This section looks for the strain along [001] under uniaxial stress at which FeNi9Pt2 (P4/mmm) has a density of 11.977 g/cm³. A deviation of 0.004 g/cm³ is allowed. The calculations use EAM in LAMMPS. The calculations can only be done at -2, -1, 0, +1 and +2 %.

The first run, at +1 %, gives 11.935 g/cm³.

So far the result is too low. Since stretching a crystal usually lowers its density, the next setting should be 0 %. The run with 0 % gives 11.959 g/cm³.

A straight line through the last two runs reaches the target at about -0.8 %. The nearest available setting is -1 %. It gives 11.979 g/cm³.

This is within the tolerance. The search is complete.